### Finding a match for a given minimum direct gap in crystals that contain oxygen

This memo tracks a search over 16 crystals that contain oxygen. Target minimum direct gap: 8.65 eV, within 0.20 eV. Runs use mBJ in VASP, one crystal at a time. The crystal structures were relaxed beforehand with PBEsol.

For every candidate, the mean atomic mass is known in advance. It is given below.

```
candidate,mean atomic mass (u)
V2O5 (C2/c),26.0
AlGaO3 (R32),28.9
SnO2 (Pbcn),50.2
LiGaO2 (R-3m),27.2
NaHO (Pbcm),13.3
CaZrAl2O6 (R32),28.1
Y2Si2O7 (C2/m),31.5
SiO2 (P4_32_12),20.0
ZrSnPb2O6 (I4mm),72.0
TaSbO5 (P2/m),54.7
Li2Ag2I2O (I4/mmm),71.3
BaSrZrSnO6 (F-43m),53.1
Ce2HfO6 (P-3m1),61.6
Si3SnO8 (C2),27.6
LiLaW2O8 (I-4),53.5
HfGe2SnO6 (P4/m),53.8
```

Guide for the choice: among crystals that contain oxygen, a higher mean atomic mass has mostly come with a smaller minimum direct gap in earlier results.

We start with LiLaW2O8. Result: 4.91 eV. Too low, so we look for a lower mean atomic mass. SiO2 has 20.0 u. It gives 8.70 eV. That matches the target of 8.65 eV. This is the crystal sought.